**Searching crystals of space group Pm-3m for a target bulk modulus**

Among 9 crystals of space group Pm-3m, which one has a bulk modulus of 254.75 GPa, within 8.00 GPa? We calculate the bulk modulus one candidate at a time with LDA in VASP. To start with, this is the mean nearest-neighbour distance of each candidate from earlier calculations:

```
candidate  mean nearest-neighbour distance (Å)
YAl3N4                                  2.1618
Sb                                      3.0484
Y4SeS3                                  2.7407
YGa3N4                                  2.2105
Hf3TaC4                                 2.2668
YIn3N4                                  2.3382
As                                      2.6811
Hf4C3N                                  2.2754
V4N3O                                   2.0288
```

For crystals of space group Pm-3m, earlier results show that the mean nearest-neighbour distance and the bulk modulus mostly move in opposite directions, with a larger mean nearest-neighbour distance going along with a lower bulk modulus, and that guides the search.

Our first pick is Hf4C3N. It comes out at 279.24 GPa.

The value lies above the target. A crystal with a larger mean nearest-neighbour distance should help, so As (2.6811 Å) is next, giving 94.41 GPa.

Following a straight line through the last two results lands at a mean nearest-neighbour distance near 2.3292 Å. YIn3N4, at 2.3382 Å, is the nearest remaining match, and it gives 183.05 GPa.

We were aiming for 254.75 GPa, and combining everything computed so far with the rule we searched by, the wanted crystal should have a mean nearest-neighbour distance between 2.2754 Å and 2.3382 Å. The trouble is that no untried candidate lies in that range. Across three runs, the closest value was 279.24 GPa, for Hf4C3N.